The mean nearest-neighbour distance of YZrS2 (R-3m) depends on the pressure. We seek the setting that gives 2.646 Å, within 0.004 Å, using calculations with PBE in VASP 6.6.1. The search is restricted to the settings at which runs can be performed, namely 0, 3, 6, 9 and 12 GPa.

We begin at 0 GPa, which yields 2.667 Å. As the value found so far is too high and pressure usually brings the atoms closer together, the search continues with 6 GPa. The result at this setting is 2.625 Å. A linear estimate from the last two results places the target near 3.0 GPa. We therefore run at 3 GPa, the nearest setting available, and obtain 2.644 Å. This value is close enough to 2.646 Å, and the search is complete after three runs.